For Ba2TiSnO6 (P4/mmm), the biaxial strain in the (110) plane is varied until the volume per atom comes to 12.875 Å³ within 0.030 Å³. Method: LDA, program: VASP 6.6.1. Only the settings -3, -2, -1 and 0 % are available for calculation.

At 0 %, 13.066 Å³ is obtained.

Because stretching a crystal usually gives it more volume, and the value obtained so far is too high, the search was moved to -1 %. This run gave 12.887 Å³. This falls within the tolerance, so no further settings were tried.